The formation energy of crystals that contain rhenium: a search for a wanted value

Among 11 crystals that contain rhenium, we look for one whose formation energy is −0.2599 eV/atom, to within 0.0200 eV/atom. Each candidate is calculated separately with PBEsol, using VASP. Earlier calculations provide the mean nearest-neighbour distance of every candidate, which we collect here.

| candidate | structure | mean nearest-neighbour distance (Å) |
|---|---|---|
| AlRe2 | I4/mmm | 2.626 |
| Co2ReGe | Heusler | 2.511 |
| CoReP | Pnma | 2.207 |
| LuAlNiRe | F-43m | 2.715 |
| ReMoS6 | P4/m | 2.198 |
| HfTaZnRe | F-43m | 2.780 |
| TaRe3Te4S4 | R3m | 2.489 |
| TaNbRe2 | C2/m | 2.728 |
| Sr2CaReS6 | I4/m | 2.507 |
| Zr2Ta2ReW | C2/m | 2.819 |
| YTaZnRe | F-43m | 2.847 |

Earlier results for crystals that contain rhenium show that those with a larger mean nearest-neighbour distance mostly have a higher formation energy. We use this to guide the choice of candidates.

We begin with LuAlNiRe, which gives −0.0464 eV/atom. We are above the target, and a crystal with a smaller mean nearest-neighbour distance comes next: AlRe2, at 2.626 Å. Its result is −0.2572 eV/atom. This is close enough to the target, so we have found the crystal in question.